To find at which pressure the Debye temperature of ZrGeO4 (I4_1/a) comes to 608 K, within 1 K, we ran calculations with PBEsol in VASP. Only the settings 0, 5, 10 and 15 GPa can be used for the calculations.

We start at 0 GPa, which gives 595 K. The starting setting sat at the edge of what is available, and the value it produced is too low. That leaves only settings on one side. Running 10 GPa next gives 615 K. A straight line through the last two runs reaches the target at about 6.5 GPa. The nearest available setting is 5 GPa, which gives 607 K. At 5 GPa, the result is 607 K, which meets the target. The search took three runs.